# Search over biaxial strain in the (001) plane for a wanted Fermi velocity of HfTiN2 (P4/mmm)

This search looked for the biaxial strain in the (001) plane that brought the Fermi velocity of HfTiN2 (P4/mmm) to 7.121 ×10⁵ m/s, with a tolerance of 0.010 ×10⁵ m/s, using LAK in VASP 6.6.1. The set of settings at which runs could be made was restricted to -1.5, 0, +1.5 and +3 %.

The search began at −1.5 %, which gave 7.247 ×10⁵ m/s. A value that was too high came from the first run, which had used the setting at the end of the range. The search therefore continued with +1.5 % on the only side left, and this run gave 7.123 ×10⁵ m/s. The tolerance was met at this point, and the search ended.